A formation energy of -0.8336 eV/atom, within 0.1000 eV/atom, is to be found among 16 crystals that contain cerium. Calculations with PBEsol in VASP 6.6.1 are carried out for one candidate at a time. Earlier calculations provide the mean nearest-neighbour distance for every candidate. These values are collected in the following table.

| candidate | structure | mean nearest-neighbour distance (Å) |
|---|---|---|
| La2CeH9 | P-3m1 | 2.33 |
| Ce2AsN | P3m1 | 2.44 |
| LaCe7 | Fm-3m | 3.27 |
| LaCeH6 | R-3m | 2.32 |
| Ce3Tl | Cu3Au type | 3.33 |
| Ce2TiAlO6 | P4/mmm | 2.04 |
| Ce3InO | Pm-3m | 2.61 |
| CeTi | R-3m | 3.03 |
| LiCeBi | half-Heusler | 2.91 |
| Ce2CuS4 | I4/mmm | 2.49 |
| CeZnCuO4 | I4mm | 2.03 |
| CePt | CsCl type | 3.04 |
| CeFeSi | P4/nmm | 2.50 |
| CeIr3 | R-3m | 2.73 |
| Ba2CeMoO6 | P4/mmm | 2.22 |
| Ce2TiO6 | P-3m1 | 2.16 |

The choice is guided by a trend seen in earlier results for crystals that contain cerium: among them, a larger mean nearest-neighbour distance mostly goes with a higher formation energy.

1. The first candidate is CeZnCuO4, for which a formation energy of -1.8905 eV/atom is obtained.
2. This result is too low, so a crystal with a larger mean nearest-neighbour distance is taken next: Ce2AsN, with a mean nearest-neighbour distance of 2.44 Å. It gives -0.8734 eV/atom.

The result lies within the tolerance of the target, so this is the crystal that was looked for, and the search is concluded after two runs.